Runs with MEAM in LAMMPS 22 Jul 2025 search for the pressure that brings the density of Ir (fcc) to 22.849 g/cm³, within 0.020 g/cm³. Runs are possible only at 0, 2.5, 5 and 7.5 GPa.

Run one: 7.5 GPa, giving 22.985 g/cm³. Current value: too high. It is known that pressure raises the density. Accordingly, 2.5 GPa comes next and gives 22.698 g/cm³. Drawing a straight line through the last two results puts the target at about 5.1 GPa. The run at 5 GPa, the nearest setting, gives 22.844 g/cm³. Here the search ends, since the result is within the tolerance.